We have 12 crystals that contain oxygen and want one whose longitudinal speed of sound is 5.8 km/s, plus or minus 0.2 km/s. One candidate at a time, we calculate it with MACE-MPA-0+D3(BJ) in MACE. The table below lists the mean nearest-neighbour distance for every candidate, taken from earlier calculations.

```json
[
  {"candidate": "SiCO4 (F-43m)", "mean nearest-neighbour distance (Å)": 1.409},
  {"candidate": "LaScSi2O7 (C2)", "mean nearest-neighbour distance (Å)": 1.741},
  {"candidate": "BaSrBi4O12 (P2/m)", "mean nearest-neighbour distance (Å)": 2.199},
  {"candidate": "BaLaGaO4 (I4mm)", "mean nearest-neighbour distance (Å)": 2.165},
  {"candidate": "Li2TaAsO6 (R3)", "mean nearest-neighbour distance (Å)": 1.914},
  {"candidate": "LuAl2GaO6 (R3)", "mean nearest-neighbour distance (Å)": 1.918},
  {"candidate": "AlInCu2O4 (P-3m1)", "mean nearest-neighbour distance (Å)": 1.905},
  {"candidate": "AlGaCu2O4 (C2/m)", "mean nearest-neighbour distance (Å)": 1.885},
  {"candidate": "Mg3Be2O5 (Imm2)", "mean nearest-neighbour distance (Å)": 1.766},
  {"candidate": "Zr5HfSi2O16 (I-4m2)", "mean nearest-neighbour distance (Å)": 1.912},
  {"candidate": "SiGe2SnO8 (Cmmm)", "mean nearest-neighbour distance (Å)": 1.866},
  {"candidate": "CsCdAs3O6 (R3)", "mean nearest-neighbour distance (Å)": 1.930}
]
```

So for crystals that contain oxygen, the earlier results suggest a rule: when the mean nearest-neighbour distance is larger, the longitudinal speed of sound is mostly lower. We use that to pick candidates.

1. Let's begin with Li2TaAsO6. Its longitudinal speed of sound is 5.2 km/s.
2. The value is below the target, so we move to SiGe2SnO8, with its smaller mean nearest-neighbour distance of 1.866 Å. It gives 8.2 km/s.
3. The linear estimate says a mean nearest-neighbour distance of about 1.904 Å. The best match left is AlInCu2O4, with 1.905 Å, and it comes out at 5.8 km/s.

That is within the tolerance, so this crystal is the one we were looking for, found after three runs.